This search looks for the strain along [010] under uniaxial stress at which the uniaxial stress of Fe2CoNi (P2/m) equals 2.70 GPa within 0.30 GPa. Each run is an EAM calculation in LAMMPS 22 Jul 2025. In this workflow I am limited to the settings -2, -1, +1 and +2 %.

I start at +1 %, which gives 1.37 GPa. At this point the result was too low. It is known that more stretching needs more tensile stress, so the next run used +2 % and gave 2.84 GPa. The value is within the tolerance, which completes the search in two runs.